At which shear strain between [100] and [001] does the mean nearest-neighbour distance of TiAl4Ni (Amm2) reach 2.673 Å, within 0.002 Å? I answered this with MEAM calculations in LAMMPS. The only settings available for runs are 0, +1.5, +3 and +4.5 %.

The first run, at +4.5 %, gives 2.657 Å. Since the starting setting was already an extreme one and the result was too low, I could only move in one direction. The next run, with +1.5 %, gives 2.688 Å. From a linear estimate over the last two runs, the target should be near +3.0 %. The nearest setting I can use is +3 %: 2.674 Å. That is close enough to 2.673 Å, so I ended the search here.